**Share of Sn replaced by Si required for a target effective hole mass in SnO2 (rutile)**

This record addresses the following question: at which share of Sn replaced by Si does the effective hole mass of SnO2 (rutile) reach 1.46 mₑ, within 0.01 mₑ? The answer is determined by calculations with PBEsol in CP2K 2026.2. Results exist for the settings 0, 25, 50, 75 and 100 % only. Intermediate settings were not computed.

The first run, at 25 %, gives 1.44 mₑ. As the result falls short of the target and its dependence is not yet known, a further run is made at 75 %. It gives 1.37 mₑ.

A straight line through the last two runs reaches the target at about 11 %. The nearest available setting is 0 %, which gives 1.46 mₑ. The search therefore ends, having required three runs in total.